### Determining the pressure needed for a given lattice parameter c of ZrSe2 (CdI2 type)

In this example we ask at which pressure the lattice parameter c of ZrSe2 (CdI2 type) reaches 5.822 Å, within 0.010 Å. We answer the question with calculations using LDA in GPAW. It should be kept in mind that runs are possible at 0, 0.5, 1 and 2 GPa and at no other settings.

We begin at 0 GPa and obtain 5.942 Å. The value so far is too high. We know that pressure usually shortens the lattice parameters, so the next setting to try is 0.5 GPa. It gives 5.893 Å.

A straight line through the last two results reaches the target at about 1.22 GPa. The nearest available setting is 1 GPa, which gives 5.858 Å. We are still short of the target, although the direction is right. We therefore proceed to 2 GPa and find 5.802 Å. No available setting gives a result within the tolerance. The neighbouring settings 1 GPa and 2 GPa give results on either side of the target of 5.822 Å, yet both miss it. Of these, 2 GPa comes closest, with 5.802 Å. Interpolating linearly between them, we would expect the target at about 1.64 GPa.